The exercise asked at which biaxial strain in the (001) plane the volume per atom of SiSn (Pmma) reached 27.201 Å³, within 0.050 Å³. Calculations with PBE in the unnamed code were used to answer it. Only -1.5, -0.75, 0, +0.75 and +1.5 % were open to calculation, so the answer had to be chosen from among these values.

A first run was made at +1.5 %. It gave 28.197 Å³. Given a value that was too high, and given that stretching a crystal usually gives it more volume, the search moved to 0 %. The calculation returned 27.712 Å³. From the last two runs, a linear estimate put the target at about -1.58 %. The nearest setting we could use was -1.5 %. It gave 27.229 Å³. The result was close enough to 27.201 Å³, within the tolerance, and the search stopped here.